### Picking a crystal by its estimated Vickers hardness: a look at crystals that contain indium

The search is for one of 11 crystals that contain indium with an estimated Vickers hardness of 4.5 GPa, give or take 0.2 GPa. Each candidate is calculated in turn with r2SCAN+D3(BJ) in VASP.

The table below collects the mean nearest-neighbour distance of each candidate, taken from earlier calculations.

```json
[
  {"candidate": "AlGaIn2P4", "structure": "P3m1", "mean nearest-neighbour distance (Å)": 2.42},
  {"candidate": "InP", "structure": "zinc blende", "mean nearest-neighbour distance (Å)": 2.54},
  {"candidate": "In3Sb2P", "structure": "Imm2", "mean nearest-neighbour distance (Å)": 2.64},
  {"candidate": "InN", "structure": "wurtzite", "mean nearest-neighbour distance (Å)": 2.16},
  {"candidate": "GaInSb2", "structure": "P3m1", "mean nearest-neighbour distance (Å)": 2.70},
  {"candidate": "InAlSb2", "structure": "P3m1", "mean nearest-neighbour distance (Å)": 2.71},
  {"candidate": "AlGaIn2N4", "structure": "P-42m", "mean nearest-neighbour distance (Å)": 1.97},
  {"candidate": "AlGaInSb3", "structure": "P3m1", "mean nearest-neighbour distance (Å)": 2.68},
  {"candidate": "InAs", "structure": "zinc blende", "mean nearest-neighbour distance (Å)": 2.63},
  {"candidate": "InSb", "structure": "zinc blende", "mean nearest-neighbour distance (Å)": 2.82},
  {"candidate": "AlGaIn2Sb4", "structure": "P3m1", "mean nearest-neighbour distance (Å)": 2.71}
]
```

Earlier results for crystals that contain indium offer a useful guide: those with a larger mean nearest-neighbour distance mostly have a lower estimated Vickers hardness.

The first candidate is InN, with an estimated Vickers hardness of 8.5 GPa. That is too high, so the next pick has a larger mean nearest-neighbour distance: InP, at 2.54 Å. It gives 5.3 GPa. Drawing a straight line through the last two points suggests a mean nearest-neighbour distance of roughly 2.63 Å. The nearest remaining candidate is InAs (2.63 Å), which gives 4.4 GPa. With this result, the search is over: this is the crystal we wanted, found after three runs.